For ZnCd4S5 (Cm), where does the transverse speed of sound hit 2.81 km/s, to within 0.02 km/s, as we vary the share of S replaced by Se? We find out with Stillinger-Weber in LAMMPS 22 Jul 2025. Now, runs can be done at 0, 20, 60, 80 and 100 %, but not at any other setting.

The first run is at 80 %, and it comes out at 2.44 km/s. The value falls short, and with only one point we don't know which way to go. A second run at 100 % gives 2.34 km/s. Drawing a straight line through the last two points puts the target near 6 %, so we go to 0 %, the closest available setting, and get 2.80 km/s. That result is within the tolerance, and the search ends.